Which of 10 films with (110) faces has a surface energy of 1.042 J/m², within 0.080 J/m²? I calculate the surface energy with LDA in VASP, one candidate at a time. The table gives the mean nearest-neighbour distance of each candidate, taken from earlier calculations.

<table>
<tr><th>candidate</th><th>crystal structure</th><th>film</th><th>mean nearest-neighbour distance (Å)</th></tr>
<tr><td>Sc2Si2O7(110)</td><td>C2/m</td><td>5.0 Å</td><td>1.697</td></tr>
<tr><td>BP(110)</td><td>zinc blende</td><td>4.8 Å</td><td>1.910</td></tr>
<tr><td>Li2AgSn(110)</td><td>Heusler</td><td>8.9 Å</td><td>2.785</td></tr>
<tr><td>CsSc3Au2Te6(110)</td><td>C2/m</td><td>8.0 Å</td><td>2.781</td></tr>
<tr><td>CdTe(110)</td><td>zinc blende</td><td>9.1 Å</td><td>2.741</td></tr>
<tr><td>CaTe(110)</td><td>rock salt</td><td>4.5 Å</td><td>2.960</td></tr>
<tr><td>NiPtSi2(110)</td><td>P4mm</td><td>6.9 Å</td><td>2.338</td></tr>
<tr><td>TaC(110)</td><td>zinc blende</td><td>5.0 Å</td><td>2.020</td></tr>
<tr><td>HfC(110)</td><td>rock salt</td><td>8.1 Å</td><td>2.217</td></tr>
<tr><td>SiO2(110)</td><td>C222_1</td><td>12.9 Å</td><td>1.592</td></tr>
</table>

I chose candidates with this in mind: among films with (110) faces, earlier results show that the surface energy is mostly lower where the mean nearest-neighbour distance is larger.

Li2AgSn(110) comes first, and its surface energy is 0.689 J/m².

Since the value is below the target, I choose CdTe(110), whose mean nearest-neighbour distance is smaller at 2.741 Å. Its result is 0.347 J/m².

The result for CdTe(110) moved away from the target, against the rule of thumb, so the mean nearest-neighbour distance is not all that counts. I continue the search. Since the value is below the target, I choose HfC(110), whose mean nearest-neighbour distance is smaller at 2.217 Å. Its result is 4.093 J/m².

That is too high, so I take a crystal with a larger mean nearest-neighbour distance next: NiPtSi2(110), with 2.338 Å. It gives 1.039 J/m².

So this crystal is the one I was looking for, found after four runs.